**Finding the strain along [001] under uniaxial stress that gives GaBiO3 (C2/m) a wanted volume per atom**

We want the volume per atom of GaBiO3 (C2/m) to come to 13.90 Å³, within 0.01 Å³, by changing the strain along [001] under uniaxial stress. Calculations with PBE in VASP 6.6.1 show when it does. Keep in mind that runs can be done at -0.8, 0, +0.8 and +1.6 % and nowhere in between.

We start at 0 % and get 13.84 Å³. The value is too low. Since stretching a crystal usually gives it more volume, the next setting to try is +1.6 %, which gives 13.94 Å³.

A straight line through the last two runs reaches the target at about +0.96 %. The nearest available setting is +0.8 %, which gives 13.90 Å³. This meets the target within the tolerance, and the search ends.